# Worked example: the strain along [010] under uniaxial stress at which Si2GeN4 (P2_1/m) reaches a given minimum direct gap

We wish to know the strain along [010] under uniaxial stress at which the minimum direct gap of Si2GeN4 (P2_1/m) comes to 5.340 eV, give or take 0.006 eV. Calculations with HSE06@PBE, carried out in GPAW 26.7.0, will settle the question. All geometries were taken from earlier relaxations with PBEsol. Runs are available at -1, 0, +1 and +2 % only, so the answer must be sought among these settings.

We begin at 0 % and obtain 5.384 eV. Too high so far. To learn which way the value moves, we add a run at +2 %, which yields 5.283 eV. From a linear estimate, about +0.9 % should hit the target. The closest available setting is +1 %, and its result is 5.341 eV. This meets the target of 5.340 eV within the tolerance, and the search ends after three runs.